# Finding the biaxial strain in the (100) plane that gives Ni2PtIrSi4 (Pm) a desired density

At which biaxial strain in the (100) plane does the density of Ni2PtIrSi4 (Pm) come to 9.50 g/cm³, within 0.02 g/cm³? We settle this by calculations with MACE-MPA-0 in MACE. Calculations are available only at the following settings: -2, -1, 0, +1 and +2 %.

A first calculation at 0 % yields 9.39 g/cm³. With the result too low, we can rely on a simple physical fact: stretching a crystal usually lowers its density. The setting that this suggests next is -2 %, and it gives 9.59 g/cm³. Following a straight line through the previous two results leads to about -1.1 %, so the next run is at -1 %. It gives 9.49 g/cm³. That is close enough to the target of 9.50 g/cm³, and the search stops.